Which of 8 crystals that contain phosphorus gives a band gap of 0.55 eV? We accept results within 0.05 eV. Calculations use r2SCAN in VASP, one candidate at a time. We list the mean atomic mass of each candidate, which is already known.

```
candidate   structure  mean atomic mass (u)
Al2In2AsP3        R3m                  56.4
In8As5P3           P2                  86.6
Y4P2Se3         P-6m2                  72.7
GaInSbP          P3m1                  84.3
Na4HgP2          R-3m                  50.6
Al5InP6            Cm                  36.3
In6As3P2N        P3m1                  82.5
MgBe2P2         P-3m1                  20.9
```

In earlier results for crystals that contain phosphorus, candidates whose mean atomic mass is higher mostly have a band gap that is smaller. We rely on this when choosing.

We start with Y4P2Se3. The result is 0.00 eV.

Below target. The next choice is Na4HgP2, with a lower mean atomic mass of 50.6 u. Its result is 1.25 eV.

A linear estimate from the last two points suggests a mean atomic mass near 63.0 u. The closest remaining crystal is Al2In2AsP3, at 56.4 u. The result is 1.16 eV.

After three runs, the search ends without a match. The results point to a mean atomic mass between 56.4 u and 72.7 u for the wanted crystal. No candidate left to try has a mean atomic mass in that window. The nearest value came from Y4P2Se3, with 0.00 eV.